For 13 crystals of two elements, the task is to find one whose extinction coefficient at 193 nm equals 1.50 within 0.10, by calculating the extinction coefficient at 193 nm of single candidates in VASP with r2SCAN+D3(BJ).

Earlier calculations provide the minimum direct gap for every candidate, as shown below.

| candidate | minimum direct gap (eV) |
|---|---|
| SiSe2 (CdI2 type) | 1.48 |
| RuO4 (C2/c) | 2.65 |
| SnS2 (P6_3mc) | 1.88 |
| SiS2 (CdI2 type) | 2.35 |
| SiO2 (CdI2 type) | 7.48 |
| HfS2 (P6_3/mmc) | 1.24 |
| AuCl3 (P2_1/c) | 1.49 |
| MoSe2 (P6_3/mmc) | 1.50 |
| CO2 (Cmce) | 7.77 |
| Se2C (Cmce) | 2.33 |
| ZrS2 (CdI2 type) | 1.81 |
| SnS2 (P6_3/mmc) | 0.59 |
| ZrS2 (P6_3/mmc) | 1.11 |

Earlier results for crystals of two elements show that those with a larger minimum direct gap mostly have a lower extinction coefficient at 193 nm. This is used to guide the choice of candidates. A first calculation for SiO2 gave an extinction coefficient at 193 nm of 0.00. As the last result is too low, RuO4, with a smaller minimum direct gap (2.65 eV), was calculated next and gave 1.47. With this result inside the tolerance, the search among the crystals was concluded after two runs.